We want to find the strain along [001] under uniaxial stress at which Zr4CN3 (Cmmm) has a transverse strain of −0.487 %, within 0.050 %. The runs are done with PBE, using VASP. The calculations are limited to a fixed set of settings, namely -2, -1, +1 and +2 %, and no values in between are available.

We begin at −2 % and obtain 0.499 %. The value so far is too high. Since a crystal that is stretched in one direction usually shrinks across it, the next setting should lie on the side this indicates, and so we take +1 %, which gives −0.247 %. A linear estimate from the last two runs puts the target at roughly +2.0 %. The nearest setting is +2 %, which gives −0.479 %. This result is within the tolerance, so the search is finished.